The biaxial strain in the (0001) plane is sought at which As (R-3m) has a mean nearest-neighbour distance of 2.5471 Å within 0.0030 Å. Each run is an r2SCAN+D3(BJ) calculation in VASP. Settings other than -2.4, -1.2, 0, +1.2 and +2.4 % are not available.

A first run at 0 % yields 2.5165 Å. The value so far is too low. Since stretching a crystal usually moves its atoms apart, the next setting is +1.2 %, which gives 2.5311 Å. The last two runs, joined by a straight line, reach the target at about +2.5 %. The run at +2.4 %, the nearest setting, yields 2.5459 Å. The result is within the tolerance, so the search stops here, after three runs.